# Finding the biaxial strain in the (001) plane that gives TiSi2O6 (C2) a target band gap

This search asks at which biaxial strain in the (001) plane the band gap of TiSi2O6 (C2) reaches 4.508 eV, within 0.005 eV. r2SCAN calculations in VASP answer it. The calculations start from structures already relaxed with PBE. A run is possible at -1.5, -0.75, 0, +0.75 and +1.5 %, and at no setting in between or beyond.

Starting at 0 %, the calculation gives 4.556 eV. The result exceeds the target. To learn which way to move, we add a run at -0.75 % and get 4.581 eV. The last two runs, joined by a straight line, point to about +1.44 %. The closest available setting, +1.5 %, gives 4.508 eV. This value falls within the tolerance of the target, so the search ends here after three runs.